This search finds the strain along [001] under uniaxial stress for which BaSrTi2O6 (P4/mmm) reaches a volume per atom of 12.085 Å³, with a tolerance of 0.006 Å³. Runs use PBEsol in the unnamed plane-wave code. Permitted settings for the runs are -1, -0.5, 0, +0.5 and +1 %. Intermediate values are not available.

The search begins at 0 %, with a result of 12.146 Å³. The value is too high. Since stretching a crystal usually gives it more volume, the next run uses −1 %, which gives 12.084 Å³. This is close enough to 12.085 Å³. The search is complete.